### Finding a target volume per atom among crystals of four elements

We look for a crystal with a volume per atom of 23.47 Å³, within 0.60 Å³. There are 12 crystals of four elements to choose from. Each candidate is calculated on its own, with PET-MAD-S 1.6 in UPET 0.3.1. The table below lists the known mean atomic mass of each candidate.

```
candidate	structure	mean atomic mass (u)
CsNaGeBr6	F-43m	79
LaAlAu3Si	P2/m	131
AlGa2InSe6	R3	76
Sc2AlGa3N6	P3m1	34
Ca2WMoO8	I-4	41
Y2Ni2SiTe	R3m	75
GeSnSb4Se8	Cm	94
HfTeHF	Pmmm	82
La2MgInAg4	P4/mmm	106
BaCdAsF	P4/nmm	86
Hf2SeSF4	P4/mmm	68
GaIn5SbAs5	P3m1	95
```

Earlier results for crystals of four elements show a pattern. Those with a higher mean atomic mass mostly have a larger volume per atom. This guides our choice. First we calculate Sc2AlGa3N6. Its volume per atom is 9.81 Å³. The result is too low. Next comes a crystal with a higher mean atomic mass. We take BaCdAsF (86 u) and get 23.47 Å³. This value is close enough to 23.47 Å³. We have found our crystal.